The aim is to find the pressure at which the mean nearest-neighbour distance of HfWO5 (I4mm) equals 1.8553 Å to within 0.0020 Å. Calculations were performed with PBE in VASP. The computed settings are restricted to 0, 3, 6 and 9 GPa.

Starting at 0 GPa, the calculation gives 1.8795 Å.

It is known that pressure usually brings the atoms closer together. As the value so far is too high, the next run used 3 GPa and yielded 1.8674 Å.

The last two results, connected by a straight line, meet the target at about 6.0 GPa. At 6 GPa, the closest available setting, the result is 1.8563 Å.

This is within the tolerance, and the search ends after three runs.